## Finding the biaxial strain in the (0001) plane that gives SnSeS (P3m1) a target minimum direct gap

The question here is at which biaxial strain in the (0001) plane the minimum direct gap of SnSeS (P3m1) reaches 0.47 eV, within 0.04 eV. We answer it with rev-vdW-DF2 calculations in VASP. The settings available for a run are -1.2, 0, +1.2 and +2.4 %, and nothing in between.

At 0 %, the first calculation comes out at 0.61 eV. Too high so far. A second run at +2.4 % will show which direction to take, and it gives 0.38 eV. The last two results, joined by a straight line, point to about +1.5 %. Running at the nearest available setting, +1.2 %, gives 0.57 eV. This search finishes without a setting inside the tolerance. The target of 0.47 eV sits between the results of the neighbouring settings +1.2 % and +2.4 %. The better of the two is +2.4 %, giving 0.38 eV, and a straight line between them meets the target at roughly +1.8 %.